The question considered here is at which pressure the shortest interatomic distance of C (diamond) reaches 1.533 Å, to within 0.002 Å. It is answered by calculations with r2SCAN in the unnamed code. It should be understood that results can be obtained solely at -2, -1, 0, 0.9, 2.1, 4.5, 9, 15, 22.5 and 30 GPa.

At 0 GPa, the starting point, the result is 1.542 Å. The next run uses 2.1 GPa and gives 1.539 Å. This setting was chosen because the value so far was too high, and pressure usually brings the atoms closer together.

A linear estimate from the last two results places the target near 6.30 GPa. The run is therefore made at 4.5 GPa, the closest setting available, and yields 1.537 Å. Drawing a straight line through the two most recent results, one expects the target at roughly 9.30 GPa. At 9 GPa, the nearest setting to this, the value is 1.532 Å. The result is thus close enough to the target, and the search is complete after four runs.